# A crystal with a target band gap among crystals that contain sulfur

Which of 15 crystals that contain sulfur has a band gap of 2.6 eV, within 0.1 eV? I calculated the band gap for one candidate at a time, using PBE0 in the unnamed code. The mean atomic mass of each candidate is already known and is listed below.

| candidate | structure | mean atomic mass (u) |
|---|---|---|
| CdS | wurtzite | 72 |
| CdS | zinc blende | 72 |
| CuInS2 | chalcopyrite | 61 |
| Ag2S | Cmcm | 83 |
| ZnS | zinc blende | 49 |
| WS2 | R3m | 83 |
| CdS | rock salt | 72 |
| SnS2 | CdI2 type | 61 |
| PbS | WC type | 120 |
| GeS2 | P4_2/nmc | 46 |
| CaS | rock salt | 36 |
| TlAsS2 | P2_1/c | 86 |
| K2S | antifluorite | 37 |
| KCSN | Pbcm | 24 |
| LiHS | Ama2 | 13 |

For crystals that contain sulfur, earlier results show a smaller band gap mostly in those with a higher mean atomic mass. The search follows this.

For CdS (zinc blende), the first candidate, the result is 2.8 eV. Above the target. Ag2S has a higher mean atomic mass, 83 u, and gives 2.6 eV. This crystal is the one being sought, so the search ends after two runs.